The aim was to find the biaxial strain in the (001) plane at which the volume per atom of Ba4Sn5PbO15 (P4/mmm) reached 14.76 Å³, within 0.04 Å³. This was determined by calculations with PBE in VASP 6.6.1. Calculations could be carried out only at -2, -1, 0, +1 and +2 %.

The search began at 0 %, where the calculation gave 14.57 Å³. The result up to this point was too low. Because stretching a crystal usually gives it more volume, the setting was changed to +1 %. This gave 14.77 Å³. The result lay within the tolerance around the target of 14.76 Å³, so no further run was made.